### A target density among crystals that contain chlorine

Using vdW-DF-C09 in SIESTA 5.4.2, we calculate the density of 10 crystals that contain chlorine one at a time until one reaches 4.262 g/cm³, within 0.100 g/cm³. Each candidate's mean atomic mass is known already. These values are listed below.

| candidate | structure | mean atomic mass (u) |
|---|---|---|
| SrClF | half-Heusler | 47 |
| GaCl | R-3m | 53 |
| BiSeCl | Pnma | 108 |
| NiCl2 | R-3m | 43 |
| CdCl2 | R-3m | 61 |
| TlCdCl3 | cubic perovskite | 85 |
| ScCl | R-3m | 40 |
| MoCl | R-3m | 66 |
| Mg2CdCl6 | P-31m | 42 |
| HfCl3 | P-31m | 71 |

Within crystals that contain chlorine, those with a higher mean atomic mass have in earlier results mostly shown a higher density, so the mean atomic mass serves as a guide when choosing among the candidates.

Beginning with TlCdCl3, we find a density of 5.130 g/cm³.

That is too high, so the next candidate should have a lower mean atomic mass: HfCl3, with 71 u, which gives 5.192 g/cm³.

This goes against the rule of thumb, since HfCl3 lands further from the target. Other things than the mean atomic mass matter too, and the search carries on. Since the result is above the target, we turn to a crystal with a lower mean atomic mass, namely GaCl (53 u). It gives 3.560 g/cm³.

A straight line through the last two results puts the target at a mean atomic mass of about 61 u. Of the candidates left, CdCl2 comes nearest with 61 u, and it gives 4.240 g/cm³.

This crystal satisfies the target of 4.262 g/cm³, which ends the search.